## Finding the biaxial strain in the (100) plane at which TiV2WSi4 (Pmm2) reaches a wanted mean nearest-neighbour distance

This search targets a mean nearest-neighbour distance of 2.5010 Å (within 0.0010 Å) for TiV2WSi4 (Pmm2), varying the biaxial strain in the (100) plane. All runs use PBEsol in VASP 6.6.1. Runs can be performed at -2.25, -1.5, -0.75 and 0 %, but not at any intermediate setting.

Starting at 0 %, we obtain 2.5268 Å. Because stretching a crystal usually moves its atoms apart, a value that is too high points toward -1.5 %. That run gives 2.5111 Å. Fitting a straight line to the last two runs gives about -2.46 %. Running at -2.25 %, the nearest setting, yields 2.5015 Å. That result meets the target of 2.5010 Å within the tolerance, and we stop after three runs.